For Ca2OsH6 (Fm-3m), the density should reach 4.940 g/cm³, within 0.010 g/cm³. The task is to find the biaxial strain in the (110) plane at which this happens. Each run is a PBEsol calculation in VASP 6.6.1. We were limited to runs at -1, 0, +1 and +2 %.

The first calculation is at 0 %. The result is 5.013 g/cm³. So far the result is too high. Since stretching a crystal usually lowers its density, the next setting should be +1 %. The run with +1 % gives 4.941 g/cm³. This result is within the tolerance of the target. The search ends here.